At which biaxial strain in the (001) plane does the minimum direct gap of Ge4TeSe2S (Pm) reach 0.935 eV, within 0.007 eV? We answer this with r2SCAN+rVV10 calculations in VASP. The structures used here had already been relaxed with another method, rev-vdW-DF2. The available settings are -1, 0, +1 and +2 %, and no others can be used for a run.

The first run, at 0 %, gives 0.875 eV. The value is below the target, but one run does not show the direction. So we try +2 %, which gives 0.952 eV. We now know the target falls between the results at 0 % and +2 %. At +1 %, a setting between them, we get 0.917 eV. The target of 0.935 eV falls between the results for +1 % and +2 %, but both miss it by more than the tolerance. Of the two, +2 % is closer, giving 0.952 eV. Interpolating linearly between them, we would reach 0.935 eV at about +1.5 %.